Finding the biaxial strain in the (11-20) plane that gives ZnHgSe2 (R3m) the mean nearest-neighbour distance we want

For ZnHgSe2 (R3m), we look for the biaxial strain in the (11-20) plane that brings the mean nearest-neighbour distance to 2.5554 Å, within 0.0010 Å. Each run uses PBE in CP2K. The runs are limited to 0, +0.8, +1.6 and +2.4 %, and nothing in between.

Running first at 0 %, we get 2.5479 Å.

Right now we are too low. Here the physics helps: stretching a crystal usually moves its atoms apart. That points us to +1.6 %, which gives 2.5650 Å.

A straight line through the last two runs hits the target at about +0.70 %. The nearest setting we can use is +0.8 %, and it gives 2.5557 Å.

We now hit 2.5554 Å within the tolerance, which finishes the search after three runs.